# Density of TaNb3N4 (P-6m2) as a function of strain along [0001] under uniaxial stress

At which strain along [0001] under uniaxial stress does TaNb3N4 (P-6m2) reach a density of 10.078 g/cm³, within 0.008 g/cm³? This is determined by calculations with PET-OMAD-S in UPET 0.3.1. Calculations are available only at -1.5, -0.75, 0, +0.75 and +1.5 %.

Run 1: 0 %, result 10.036 g/cm³. Value so far: too low. Physically, stretching a crystal usually lowers its density. The search therefore moves to −1.5 %, with the result 10.120 g/cm³. The last two runs, joined by a straight line, give an estimate of −0.75 %. At −0.75 %, the nearest setting available, the result is 10.079 g/cm³. This is within the tolerance, and the search ends.